Exercise: at which share of N replaced by O does the lattice parameter a of Sc3Al2GaN6 (Cm) reach 11.11 Å, within 0.03 Å? We answer this with calculations using PBEsol in VASP. The allowed settings are 0, 5.56, 8.33 and 16.67 %. We cannot run a calculation at any other setting.

Start with 8.33 %. The calculation returns 11.00 Å.

The value is below the target. We do not yet know the direction. A second run at 5.56 % gives 11.17 Å.

Compare the neighbouring settings 5.56 % and 8.33 %. One result lies above 11.11 Å and one below. Neither is within the tolerance, so no setting fits. The nearer result belongs to 5.56 %: 11.17 Å. A straight line between them meets the target at about 6.5 %.